A search over the pressure for a wanted effective hole mass of CdF2 (fluorite)

We look for the pressure that brings the effective hole mass of CdF2 (fluorite) to 2.88 mₑ within 0.01 mₑ, calculating with r2SCAN in GPAW. The possible settings for a run are limited to 0, 4, 8 and 12 GPa, so the answer has to be found among these values.

We begin at 0 GPa, which yields 2.76 mₑ. The starting setting was the most extreme one available, and the value it produced was too low. It follows that the answer must lie among the settings on one side only. The next step therefore takes 4 GPa, with the result 2.77 mₑ. The last step went the right way but not far enough, so the next run is at 8 GPa, further on. It gives 2.82 mₑ. From the last two results a linear estimate of 12.8 GPa follows. The nearest available setting to this is 12 GPa, which gives 2.88 mₑ. The result lies close enough to the target of 2.88 mₑ, and the search stops after four runs.